Matching a target defect formation energy within molybdenum vacancies in crystals that contain sulfur

Among 12 molybdenum vacancies in crystals that contain sulfur, we look for a defect formation energy of 3.890 eV within 0.100 eV, running rev-vdW-DF2 calculations in VASP 6.6.1 for one candidate at a time. The table shows the outward shift of the neighbours of every candidate, taken from earlier calculations.

| candidate | crystal structure | defect | mean outward shift of neighbours (Å) |
|---|---|---|---|
| WMoS4 | P-6m2 | Mo vacancy, cell of 23 atoms | -0.01 |
| TiMo3S8 | P-6m2 | Mo vacancy (site 1 of 2), cell of 35 atoms | 0.06 |
| TaMoSe2S2 | P-6m2 | Mo vacancy, cell of 23 atoms | -0.03 |
| Mo2TeS3 | P3m1 | Mo vacancy (next to 3 S and 3 Te), cell of 23 atoms | -0.06 |
| Mo4Te6SeS | P3m1 | Mo vacancy (site 2 of 4), cell of 35 atoms | -0.09 |
| WMoTe2SeS | P3m1 | Mo vacancy (next to 3 Se and 3 Te), cell of 35 atoms | -0.04 |
| WMoTe3S | P3m1 | Mo vacancy, cell of 23 atoms | -0.09 |
| MoS2 | R3m | Mo vacancy, −1% biaxial strain in the (0001) plane, cell of 35 atoms | -0.01 |
| Mo4Te7S | P3m1 | Mo vacancy (site 4 of 4), cell of 35 atoms | 0.06 |
| W2Mo2SeS7 | P3m1 | Mo vacancy (site 1 of 2), cell of 35 atoms | 0.04 |
| WMo3Te7S | P3m1 | Mo vacancy (site 3 of 3), cell of 35 atoms | -0.08 |
| WMo3Te4S4 | Pm | Mo vacancy (site 3 of 3), cell of 23 atoms | -0.06 |

Earlier results for molybdenum vacancies in crystals that contain sulfur show that those with a larger outward shift of the neighbours mostly have a higher defect formation energy, and this guides the choice.

The search begins with the Mo vacancy in WMoTe3S. Its defect formation energy is 2.844 eV. To bring the value up, we take the Mo vacancy in Mo2TeS3, a crystal with a larger outward shift of the neighbours of -0.06 Å. The result is 3.745 eV. Too low. We therefore turn to the Mo vacancy in WMoTe2SeS, whose outward shift of the neighbours is larger at -0.04 Å, and obtain 3.852 eV. This crystal is the one the search looks for, so it ends here.